The density of Sr2ZrHfO6 (P4/mbm) was to be brought to 6.67 g/cm³, within 0.02 g/cm³, by choice of the biaxial strain in the (001) plane. The runs used PET-OMAD-S in UPET 0.3.1. Only the settings -2.4, -1.2, 0, +1.2 and +2.4 % were available for the runs.

The first run, at 0 %, gave 6.63 g/cm³. The value so far was too low. Since stretching a crystal usually lowers its density, the next run used -1.2 %, which gave 6.75 g/cm³. The search stopped here with no setting inside the tolerance. The target, 6.67 g/cm³, lay between the results of the adjacent settings -1.2 % and 0 %, and neither was within the tolerance. Of the two, 0 % was closer, with 6.63 g/cm³. A straight line between the results met the target at about -0.4 %.